# Tuning the minimum direct gap of Li2O (antifluorite) by varying the biaxial strain in the (111) plane

Using Quantum ESPRESSO with PBE+D3, we search for the biaxial strain in the (111) plane at which the minimum direct gap of Li2O (antifluorite) equals 5.5 eV within 0.1 eV. Calculations can only be run at the following settings: -1.2, 0, +1.2 and +2.4 %.

We start at 0 %, which gives 5.7 eV. This lies above the target, and one point alone does not tell us which way to move. At +2.4 % we obtain 5.3 eV.

From a straight line through the two most recent points, the target lies near +1.2 %. At +1.2 %, the nearest available setting, the result is 5.5 eV. That is within the tolerance, so the search finishes after three runs.